For BiFeO3 (R3c), the question is which pressure gives a change in volume per atom of -4.2 % within 0.2 %. Each run is a PBE calculation in GPAW 26.7.0. The answer is limited to the computed settings, which are 1.5, 3, 4.5 and 6 GPa.

The search begins at 1.5 GPa with a result of -1.5 %. A value above the target at the end of the range leaves only one direction open. The run with 3 GPa comes next and gives -2.9 %.

The last two results, joined by a straight line, point to about 4.4 GPa. At 4.5 GPa, the nearest setting, the result is -4.1 %. This satisfies the tolerance. No more settings are tried.